One candidate at a time, PET-OMAD-S calculations in UPET 0.3.1 give the maximum zone-centre phonon frequency without LO shift of 13 crystals that contain zirconium, until one reaches 599.4 cm⁻¹ within 20.0 cm⁻¹.

For all candidates, the mean atomic mass is known beforehand:

```
candidate     structure  mean atomic mass (u)
ZrHf4N5            R-3m                 87.52
ZrTa3Nb4N8         P3m1                 69.86
ZrHfSi2            Pmmn                 81.47
ZrV4N5             Immm                 36.50
ZrHf2Nb2N5          R3m                 70.41
ZrSi5C6            P3m1                 25.31
Li2ZrMoO6            R3                 29.70
ZrHf2C3          I4/mmm                 80.71
ZrMo2       cubic Laves                 94.37
MgZrAl4N6            Cm                 25.62
ZrNbN2            P-6m2                 53.04
Zr5CN4             R-3m                 52.42
Zr2NbVSi4          Pmmm                 54.83
```

In crystals that contain zirconium, the maximum zone-centre phonon frequency without LO shift is mostly lower when the mean atomic mass is higher, as earlier results show. The search uses this trend to pick candidates.

The search starts with ZrTa3Nb4N8, which gives 658.9 cm⁻¹.

To lower the result, the search moves to a higher mean atomic mass, choosing ZrHf2C3 (80.71 u). Its result is 601.3 cm⁻¹.

With this value inside the tolerance, the crystal is the one sought, and the workflow finishes after two runs.